We are looking for a crystal with a band gap of 1.6 eV, give or take 0.2 eV, among 8 crystals that contain sulfur. Each candidate is calculated in turn with PBEsol+D3(BJ), using VASP. These runs used structures relaxed previously with PBEsol.

Each candidate's mean atomic mass is already on hand and is given in the table below.

\begin{tabular}{lrr}
\hline
candidate & structure & mean atomic mass (u) \\
\hline
YbTlSeS & R3m & 122.1 \\
ZnS & R3m & 48.7 \\
Na2In2GeS6 & Cc & 49.1 \\
Mg2Cd2TeSeS2 & Cmm2 & 68.0 \\
CsHSO4 & P2\_1/c & 32.9 \\
InAu3S2 & Pmma & 128.3 \\
Li2SeC2SN2 & Pm & 22.1 \\
AgBiS2 & R-3m & 95.2 \\
\hline
\end{tabular}

For crystals that contain sulfur, earlier data show a smaller band gap mostly accompanying a higher mean atomic mass. That trend informs which candidate comes next.

The first candidate is InAu3S2, and its band gap comes out as 0.0 eV. Below target, hence a candidate with a lower mean atomic mass: AgBiS2, with 95.2 u, giving 1.1 eV. By a linear estimate the target sits at a mean atomic mass of about 80.2 u, so the next candidate is Mg2Cd2TeSeS2, with 68.0 u, the nearest of those left. Result: 1.2 eV. That is too low, so a crystal with a lower mean atomic mass is next: Na2In2GeS6, whose mean atomic mass is 49.1 u. It gives 2.3 eV. No match found over four runs. The search rule, taken with the results to date, points to a mean atomic mass between 49.1 u and 68.0 u for the crystal we are after. None of the candidates not yet tried lies in that interval. The closest was Mg2Cd2TeSeS2, at 1.2 eV.